Finding the biaxial strain in the (001) plane that gives WO3 (ReO3 type) the wanted mean nearest-neighbour distance

The task is to determine the biaxial strain in the (001) plane that brings the mean nearest-neighbour distance of WO3 (ReO3 type) to 1.9179 Å ± 0.0020 Å, by calculations with PBE in GPAW. Only the settings 0, +1, +2 and +3 % can be computed.

Starting at 0 %, the calculation returns 1.9139 Å.

The value so far is too low. Since stretching a crystal usually moves its atoms apart, the next setting is +1 %. It gives 1.9222 Å.

The search ends without a match. Settings 0 % and +1 % are neighbours, and their results bracket the target of 1.9179 Å. Neither is within the tolerance. The nearest result is 1.9139 Å, from 0 %. Linear interpolation places the target at about +0.5 %.